# Screening crystals of space group I-4m2 for a target effective electron mass

Among 15 crystals of space group I-4m2, the search is for one with an effective electron mass of 1.06 mₑ within 0.07 mₑ, using LDA calculations in GPAW, one candidate at a time. Listed below is the band gap of every candidate, as obtained in earlier calculations.

```
candidate   band gap (eV)
Ga2BP3                0.5
GaTlF4                3.3
LaLuV2O8              2.9
MgCd2Te2S             1.1
HfGeO4                3.1
MgZn2Se3              1.6
BeCd2Te2S             0.9
YTaSi2O8              3.5
AlGa2P2N              0.6
LuTaSi2O8             3.6
AlIn2AsP2             0.9
ZnCd2Se3              0.6
LaYV2O8               3.0
TaAlSiGeO8            3.7
AlGa2SbP2             0.6
```

Earlier results for crystals of space group I-4m2 show that those with a larger band gap mostly have a larger effective electron mass, and this guides the choice.

For ZnCd2Se3, the first candidate, the effective electron mass comes out as 0.06 mₑ. Too low. Next comes LaLuV2O8, whose band gap is larger, at 2.9 eV, and its result is 1.07 mₑ. Here the search stops, since this crystal meets the target within the tolerance.